For NbV2Si6 (C222), the density should reach 5.076 g/cm³, within 0.007 g/cm³. The task is to find the pressure at which this happens. Each run is a MACE-MPA-0 calculation in MACE. Runs are possible only at the following settings: 0, 2, 4 and 6 GPa.

The first run, at 0 GPa, gives 5.032 g/cm³.
So far the result is too low. Since pressure raises the density, the next setting should be 2 GPa. The run with 2 GPa gives 5.080 g/cm³.
The target of 5.076 g/cm³ is met within the tolerance. The search took two runs.